I searched for the strain along [001] under uniaxial stress at which the calculated volume per atom of Sr2ZrTiO6 (I4/m) equals 13.086 Å³ within 0.004 Å³. All runs used rigid-ion Morse in LAMMPS 22 Jul 2025. I could run the calculations only at the following settings: -1, -0.5, 0, +0.5 and +1 %.

At 0 %, the first calculation yielded 13.098 Å³. The last result was too high, and because stretching a crystal usually gives it more volume, the following run used -1 %. It returned 13.054 Å³. According to a linear estimate, the target lies at about -0.27 %. The run at -0.5 %, as close to this as the settings allow, gave 13.076 Å³. The search ended without a match. The target of 13.086 Å³ falls between the results for the neighbouring settings -0.5 % and 0 %, but both lie outside the tolerance. I report -0.5 % as the closest, at 13.076 Å³, and linear interpolation places the target near -0.27 %.

For reference, every run mentioned in this article appears in the table below, in the sequence in which it was made.

| strain (%) | volume per atom (Å³) |
|---|---|
| 0 | 13.098 |
| -1 | 13.054 |
| -0.5 | 13.076 |